Among 9 crystals that contain cobalt, we are looking for one with a Sommerfeld coefficient of 5.25 mJ/(K²·mol of atoms), within 0.70 mJ/(K²·mol of atoms). We compute the Sommerfeld coefficient for one crystal after another, using PBEsol+DMFT in w2dynamics 1.1.5 on the bands of Quantum ESPRESSO 7.5. Before any of this, the structures had already been relaxed with PBEsol. DMFT describes the paramagnet at 600 K.

We start from what earlier calculations tell us about the quasiparticle mass enhancement of each candidate:

| candidate | structure | mass enhancement |
|---|---|---|
| CoGe2 | I4/mcm | 1.238 |
| CoPt | P4/mmm | 2.724 |
| Sc2GaCo | P4/mmm | 1.585 |
| CoNi2Pt12 | I4/m | 1.720 |
| CaCo2O6 | P-31m | 2.779 |
| CoCu | Amm2 | 2.831 |
| AlCo3 | Cu3Au type | 1.972 |
| NbCo2 | cubic Laves | 1.387 |
| Co2NiPt | Amm2 | 2.377 |

Earlier results for crystals that contain cobalt show that those with a larger quasiparticle mass enhancement mostly have a larger Sommerfeld coefficient, and we use this to guide the choice.

First up is CoPt, with a Sommerfeld coefficient of 18.00 mJ/(K²·mol of atoms). Too high. CoNi2Pt12, whose quasiparticle mass enhancement is 1.720, is smaller in quasiparticle mass enhancement and gives 6.24 mJ/(K²·mol of atoms). The linear estimate from the last two results is a quasiparticle mass enhancement of about 1.635. We take Sc2GaCo (1.585), the closest one left, and get 2.66 mJ/(K²·mol of atoms). Let's take stock after three runs. Going by the results so far and the rule we used to steer the search, the crystal we want should have a quasiparticle mass enhancement between 1.585 and 1.720. None of the candidates we haven't tried yet falls in that window, so the search ends here without a match. The closest we got was CoNi2Pt12, at 6.24 mJ/(K²·mol of atoms).